Calculations with PET-OMat-S, carried out in UPET, are used to find the biaxial strain in the (0001) plane at which SiC (P6_3mc) has a mean nearest-neighbour distance of 1.8507 Å, to within 0.0030 Å. At settings other than -4.5, -3, -1.5 and 0 %, no runs could be done.

The calculation at 0 % serves as a starting point and gives 1.8944 Å. The current result is too high, and stretching a crystal usually moves its atoms apart. This fixes the side on which the next setting is chosen. At -3 % the calculation gives 1.8524 Å. The deviation from the target is now within the tolerance, and the search is concluded.